Ni3N (P6_322): finding the biaxial strain in the (0001) plane that gives a chosen strain normal to the plane

Which biaxial strain in the (0001) plane puts the strain normal to the plane of Ni3N (P6_322) at 2.4 %, within 0.2 %? Calculations with PBE+rVV10L in VASP settle it. Runs are only available at -2, -1, +1 and +2 %.

A first run at -1 % gives 1.2 %.

So far the result is too low. Because a crystal that is stretched in a plane usually gets thinner across it, the setting moves to -2 %, which gives 2.4 %. That is within the tolerance, so the search stops here.